### In-plane stress of GeSnO4 (Cmmm) as a function of biaxial strain in the (001) plane

At what biaxial strain in the (001) plane does the in-plane stress of GeSnO4 (Cmmm) reach 5.0 GPa, within 0.6 GPa? Calculations with PET-OMat-S in UPET answer this. The choice of settings is fixed. Calculations can be done at -2, -1, +1 and +2 %, and at no other values.

The first run, at +1 %, gives 2.8 GPa. We know that more stretching needs more tensile stress. The current value is too low. This points to +2 % as the next setting. The result is 5.2 GPa.

This is within the tolerance. The search ends. Between the runs, an interpolation puts exactly 5.0 GPa at about +1.92 %.